A search among films that contain arsenic for a chosen minimum direct gap

Using PBE in SIESTA, we calculate the minimum direct gap of 14 films that contain arsenic one by one until a value of 2.26 eV, within 0.05 eV, is found. For each candidate, the mean nearest-neighbour distance is already known from earlier calculations, and we list it below.

| candidate | crystal structure | film | mean nearest-neighbour distance (Å) |
|---|---|---|---|
| BaCd2As2(10-11) | P-3m1 | 7.1 Å | 2.82 |
| Ga4SbAsP2(11-20) | – | 8 Å, As at the surface | 2.44 |
| BaZn2As2(101) | I4/mmm | 3.9 Å | 2.65 |
| InAs(110) | – | 11 Å, As at the surface | 2.66 |
| Ga3Sb2As(110) | – | 13 Å, As at the surface | 2.62 |
| NaBeAs(11-20) | P6_3/mmc | 3.8 Å | 2.34 |
| CaMg2BiAs(11-20) | – | 10 Å, As at the surface | 2.81 |
| MgSnAs2(11-20) | R3m | 8.7 Å | 2.61 |
| Al2GaAs3(100) | I-4m2 | 4.0 Å | 2.44 |
| In2AsP(11-20) | R3m | 8.6 Å | 2.60 |
| AlGaSbAs(11-20) | P3m1 | 4.2 Å | 2.51 |
| AlGaAsN(11-20) | P3m1 | 3.6 Å | 1.99 |
| AlGa2Sb2As(100) | Imm2 | 8.6 Å | 2.60 |
| Ga2AsN(11-20) | P3m1 | 7.3 Å | 2.07 |

Among films that contain arsenic, a larger mean nearest-neighbour distance mostly goes with a smaller minimum direct gap, as earlier results show. This tells us which candidates to try first. The search opens with InAs(110), which gives 0.60 eV. Too low. Following the rule of thumb, we move to a smaller mean nearest-neighbour distance and calculate Ga2AsN(11-20) (2.07 Å), which gives 0.64 eV. To raise the value, the next candidate is AlGaAsN(11-20), with a smaller mean nearest-neighbour distance, namely 1.99 Å. Its result is 2.23 eV. The result agrees with the target within the tolerance, so the search ends with this crystal.